Calculations with PBE in the unnamed code were used to find the biaxial strain in the (0001) plane at which the band gap of ScInO3 (R3c) came to 2.841 eV, to within 0.010 eV. Runs were available for -4.5, -3, -1.5 and 0 %, and only for these.

Starting at 0 %, the calculation returned 2.720 eV. The first run used a setting at one end of the range and gave a value that was too low. The search therefore moved to the only side left and tried -3 %, which gave 2.865 eV. At -1.5 %, between -3 % and 0 %, where the target had been bracketed, the result was 2.805 eV. For the target of 2.841 eV, the search stopped at the neighbouring settings -3 % and -1.5 %, whose results lay on opposite sides of it and outside the tolerance. Of these, -3 % came closer, with 2.865 eV. A straight-line estimate between the two gave about -2.4 %.